Of 9 films that contain cadmium, we looked for one with an ionisation energy of 8.243 eV to within 0.020 eV, calculating the ionisation energy with PBE in VASP for one candidate at a time. Earlier calculations had given the band gap for every candidate, as listed below.

```
candidate,crystal structure,film,band gap (eV)
Zn2Cd2HgS5(11-20),R3m,8.1 Å,1.52
Zn2Cd2Hg2Te3S3(010),–,"9 Å, S at the surface",0.64
ZnCdO2(11-20),R3m,3.4 Å,1.53
CdZnS2(10-10),P6_3mc,3.5 Å,2.02
Zn2Cd3TeSe4(010),Cm,8.6 Å,1.47
BeCd2Se2S(010),Imm2,18.4 Å,1.22
CdF2(111),fluorite,15.8 Å,3.01
Mg3CdO4(010),C2/m,7.7 Å,0.83
HfAl2CdO6(11-20),P-3m1,6.8 Å,2.18
```

Earlier results for films that contain cadmium showed that those with a larger band gap mostly had a higher ionisation energy, and this guided the choice.

First, Zn2Cd3TeSe4(010) was calculated and gave 5.629 eV. Since the result was too low, we chose CdF2(111), with a larger band gap of 3.01 eV. It gave 8.249 eV. That matched the target of 8.243 eV, so the search stopped after two runs.